The task is to find, among 13 crystals of space group Pm that contain germanium, a crystal with a density of 7.330 g/cm³. The tolerance is 0.300 g/cm³. The calculations use PET-OMat-S in UPET, one candidate at a time. The table below lists the mean atomic mass of each candidate. These values are already known.

```
candidate	mean atomic mass (u)
Ni7IrSi6Ge2	57.30
Co4Ni4Si3Ge	52.28
CoPt3Si2Ge2	105.70
CoNi3Si3Ge	48.99
ZrHf3Si3Ge	97.95
Co3PtGe4	82.80
Si5Ge3PbC3	50.13
Co3PtSi2Ge2	71.66
Pd7IrSi6Ge2	78.18
CoNi3Si2Ge2	54.56
CoPd3Si2Ge2	72.45
Pt3IrSi2Ge2	122.36
SiGe	50.36
```

Within crystals of space group Pm that contain germanium, crystals with a higher mean atomic mass mostly show a higher density. This comes from earlier results. It guides which candidate we try.

The search begins with Co3PtSi2Ge2, which gives 8.857 g/cm³. The result is too high. The search moves to a lower mean atomic mass. The next candidate is Ni7IrSi6Ge2, at 57.30 u. It yields 7.407 g/cm³. This crystal meets the target within the tolerance. No further candidates are needed.